Among 13 crystals of three elements, we are looking for a density of 5.800 g/cm³, within 0.300 g/cm³, calculating one candidate after another with optB88-vdW in CP2K.

The mean atomic mass is already known for every candidate and is listed below.

```
candidate,mean atomic mass (u)
Mo2Te3S (P3m1),101
CdSiAs2 (I-42d),73
MgZn3Te4 (P3m1),91
TiTaSi (P4/nmm),86
Hf2SiC (R-3m),99
Ga4BiSb3 (P-43m),107
Pt2SiGe (Pmma),123
Mo2Te3Se (P2_1/m),109
GaInS2 (P-6m2),62
WMoS4 (Cm),68
TaNbN2 (Pmm2),75
TiSi3O8 (C2/m),22
BaTiO3 (P4mm),47
```

We lean on earlier results for crystals of three elements, in which a higher mean atomic mass mostly goes together with a higher density.

Our first calculation, for WMoS4, gives 6.193 g/cm³.

The result is above the target, so the next pick has a lower mean atomic mass. That is BaTiO3, with 47 u, and it gives 5.796 g/cm³.

So this is the crystal we were looking for, and the search ends after two runs.